Objective: an electronic permittivity of 6.16 ± 0.01 for ScInN2 (P3m1), reached by adjusting the biaxial strain in the (0001) plane. Method: r2SCAN, run in the unnamed plane-wave code. Only -3, -2, -1 and 0 % are available as settings for the runs.

Run 1 at -1 %: 6.24. The result lies above the target. A second run at -3 % is made to find the direction and yields 6.16. The search ends here, since the result is close enough to the target. Total: two runs.